## Searching crystals that contain gallium for a wanted volume per atom

We have 11 crystals that contain gallium. We want one with a volume per atom of 30.321 Å³, give or take 0.600 Å³. Each candidate is calculated separately with PBE in VASP.

Each candidate comes with a known mean atomic mass. The table shows these values.

<table>
<tr><th>candidate</th><th>structure</th><th>mean atomic mass (u)</th></tr>
<tr><td>Ga2SbAs</td><td>Pmc2_1</td><td>84</td></tr>
<tr><td>PrGa3Fe</td><td>P4/mmm</td><td>81</td></tr>
<tr><td>Mn6Ga2NiRh6</td><td>Fd-3m</td><td>76</td></tr>
<tr><td>Al3Ga2BN6</td><td>P3m1</td><td>26</td></tr>
<tr><td>GaTl6Sb</td><td>P-6m2</td><td>177</td></tr>
<tr><td>Sr2VGaO6</td><td>P4/mmm</td><td>39</td></tr>
<tr><td>LaGaHg</td><td>P-6m2</td><td>136</td></tr>
<tr><td>Ca3Cr4Ga4</td><td>I-43m</td><td>55</td></tr>
<tr><td>Al2Ga3BiN6</td><td>P3m1</td><td>46</td></tr>
<tr><td>GaPb</td><td>I-4m2</td><td>138</td></tr>
<tr><td>Sc6Ga2InN9</td><td>P-31m</td><td>36</td></tr>
</table>

Here is a rule of thumb for crystals that contain gallium. When the mean atomic mass is higher, the volume per atom is mostly larger, too. Earlier results support this, and we use it to choose.

We calculate Al2Ga3BiN6 first and get 12.639 Å³.

Too low. We move to GaTl6Sb, whose mean atomic mass is higher at 177 u. That gives 30.488 Å³.

That result falls inside the tolerance. The search ends here with this crystal, after two runs.